The task is to pick out, among 14 crystals that contain copper, one with a density of 4.8 g/cm³, within 0.3 g/cm³. Each candidate is calculated in turn with EAM in LAMMPS 22 Jul 2025.

The mean atomic mass of all candidates is already available and is shown below.

| candidate | structure | mean atomic mass (u) |
|---|---|---|
| Ti2AlCu | Cmmm | 46.6 |
| Al5Cu | Pmmm | 33.1 |
| Fe3Cu5 | Pmm2 | 60.7 |
| CoNiCu2 | Pmmm | 61.2 |
| TiCu4Pt | F-43m | 82.9 |
| Al5Cu | P4/mmm | 33.1 |
| Ti2Al3Cu | Cm | 40.0 |
| AlCuPt | half-Heusler | 95.2 |
| Co4NiCu | Cm | 59.7 |
| CoCuPt2 | P2/m | 128.2 |
| AlCu3 | P4/mmm | 54.4 |
| CoCu | Cmme | 61.2 |
| Ni5Cu | Cm | 59.5 |
| NiCu7Ag2Pt2 | Pmm2 | 92.5 |

Among crystals that contain copper, the mean atomic mass and the density tend to rise together in earlier results, so a higher mean atomic mass points to a higher density. This helps decide where to look.

The search starts with Ni5Cu, which gives 8.9 g/cm³. That is too high, so the next candidate should have a lower mean atomic mass: Al5Cu (Pmmm), with 33.1 u. It gives 3.5 g/cm³. Following a straight line through the last two points leads to a mean atomic mass of about 39.5 u. The best match left is Ti2Al3Cu, with 40.0 u, and the calculation returns 4.1 g/cm³. Joining the last two results with a straight line points to a mean atomic mass of about 48.1 u. Among those still untried, Ti2AlCu (46.6 u) is nearest, and its result is 4.8 g/cm³. This result is close enough to the target of 4.8 g/cm³, which makes this crystal the one sought.